Target: a volume per atom of 15.98 Å³ for W7Mo (P-4m2), within 0.01 Å³, reached by adjusting the strain along [110] under uniaxial stress. Method: PBEsol, in VASP. Calculations are available only at the following settings: -2, -1, 0, +1 and +2 %.

Starting at +2 %, the result is 16.04 Å³.
The present result is too high, and stretching a crystal usually gives it more volume. This points to 0 % as the next setting. There the value comes out at 15.93 Å³.
The last two runs, joined by a straight line, point to roughly +0.9 %. The closest setting that can be used is +1 %, and it yields 15.98 Å³.
The result lies close enough to the target of 15.98 Å³, and the search stops after three runs.